Required biaxial strain in the (0001) plane for a given minimum direct gap of B2O3 (R-3c)

Goal: find the biaxial strain in the (0001) plane that brings the minimum direct gap of B2O3 (R-3c) to 4.840 eV within 0.020 eV, using rev-vdW-DF2 calculations in VASP. I can run the calculation at 0, +1, +2 and +3 % and at no other setting.

A first calculation at 0 % yields 5.002 eV. The first run was at the end of the setting range, and its value was too high. With only one direction left, I moved to +2 %, which gave 4.831 eV. That is within tolerance, so I stopped there.